This part searches for a value of the biaxial strain in the (11-20) plane that brings the mean nearest-neighbour distance of Al5Ga3As8 (P3m1) to 2.40 Å. Results within 0.01 Å count as a match. The method is LDA, and the program is CP2K. The set of possible settings is -2.4, -1.2, 0, +1.2 and +2.4 %, and no others can be run.

I started at +1.2 %. This gives 2.44 Å. So far the result is too high. Since stretching a crystal usually moves its atoms apart, the next setting should be −1.2 %. The run with −1.2 % gives 2.42 Å.

Following a straight line through the last two points, the target lies near −3.6 %. The next run is therefore at −2.4 %. It gives 2.40 Å. This is within the tolerance. The search is complete.